Searching among crystals that contain phosphorus for a given bulk modulus

The search concerns 11 crystals that contain phosphorus, and the goal is a bulk modulus of 149.02 GPa, within 4.00 GPa. With MACE-MPA-0+D3(BJ) in MACE 0.3.16, the candidates are calculated one at a time. Values of the volume per atom, known from earlier calculations, are available for all candidates and are gathered below.

```
candidate          volume per atom (Å³)
Al4AsP3 (P-43m)                    20.7
In3AsP2 (P6_3mc)                   26.8
B4P3N (P-43m)                      10.2
Al3In2As3P2 (R3m)                  23.7
GaP3O9 (Cc)                        12.2
InPO4 (I4_1/amd)                   11.2
Be2SiGeAsP3 (P1)                   17.2
Al2GaInP4 (P-4m2)                  21.5
NaSrIn3P4 (P-43m)                  27.4
GaP (wurtzite)                     20.3
Bi4PClO4 (C2/m)                    19.1
```

Previous results for crystals that contain phosphorus indicate that a larger volume per atom mostly comes with a lower bulk modulus. Candidates are chosen with this in mind. Calculated first, Bi4PClO4 has a bulk modulus of 57.07 GPa. This is too low, so a crystal with a smaller volume per atom comes next: B4P3N, with 10.2 Å³. It gives 149.45 GPa. Here the target of 149.02 GPa is met, and the crystal in question has been found after two runs.